Finding the share of V replaced by Ti that gives VWN2 (Imm2) a chosen mean nearest-neighbour distance

At which share of V replaced by Ti does the mean nearest-neighbour distance of VWN2 (Imm2) come to 2.125 Å, within 0.001 Å? This is answered with PBE in Quantum ESPRESSO. Values can be obtained at 0, 33.3, 66.7 and 100 %, but not in between.

The search starts at 66.7 %. This gives 2.134 Å.

This is above the target. A second run, at 0 %, is needed to find the direction. It gives 2.125 Å. The result is close enough to the target. The search took two runs.